# A target effective electron mass among crystals that contain aluminium

This search looks through 15 crystals that contain aluminium for an effective electron mass of 1.275 mₑ, within 0.040 mₑ. I ran r2SCAN calculations in VASP 6.6.1 for one candidate after another.

The table below gives the band gap of each candidate, taken from earlier calculations.

```
candidate                  band gap (eV)
YAlGaInO6 (R3)                      3.47
LuAlGa2Se6 (R3)                     0.77
AlSbO3 (cubic perovskite)           1.44
ScAl2GaN4 (Cm)                      3.54
AlBN2 (R-3m)                        3.11
KAlGeO4 (P31c)                      4.50
TaNbAl2O8 (C2)                      3.26
LaAlAu2O4 (C2/m)                    1.59
AlGaO3 (I4/mcm)                     1.06
Al5AsP3N (R3m)                      0.40
Cs2NaAlCl6 (Fm-3m)                  4.90
Sc3Al2N5 (I4/mmm)                   0.70
Al4As2PN (Cm)                       0.40
AlInO3 (R-3)                        3.32
Al4SbAs2P (I-4)                     1.39
```

To choose among the candidates, I rely on earlier results for crystals that contain aluminium, which show that those with a larger band gap mostly have a larger effective electron mass.

I started with AlGaO3 and obtained 0.211 mₑ. The result is below the target. Next came TaNbAl2O8, with a larger band gap of 3.26 eV, which gave 3.489 mₑ. Linear estimate: band gap of about 1.77 eV. Nearest remaining candidate: LaAlAu2O4, 1.59 eV. Result: 0.343 mₑ. Since the value falls short of the target, I took AlBN2, whose band gap is larger at 3.11 eV. The result was 0.424 mₑ. After four runs, I am ending the search without a match. Based on the results so far and the rule guiding the search, the crystal I am looking for should have a band gap between 3.11 eV and 3.26 eV, but none of the untried candidates falls in that range. The closest result was that of AlBN2, with 0.424 mₑ.